This section determines the biaxial strain in the (001) plane at which AlIn7N8 (Pm) has a density of 6.647 g/cm³, to within 0.008 g/cm³, using r2SCAN calculations in VASP. I could run the calculations only at the following settings: -1, -0.5, 0, +0.5 and +1 %.

I began at 0 %, which gave 6.559 g/cm³. The last result was too low, and because stretching a crystal usually lowers its density, the following run used -0.5 %. It returned 6.602 g/cm³. From a straight line through the previous two runs, I estimated about -1.02 %. The nearest setting available was -1 %, where the value came out as 6.644 g/cm³. This falls within the tolerance, and the search was complete.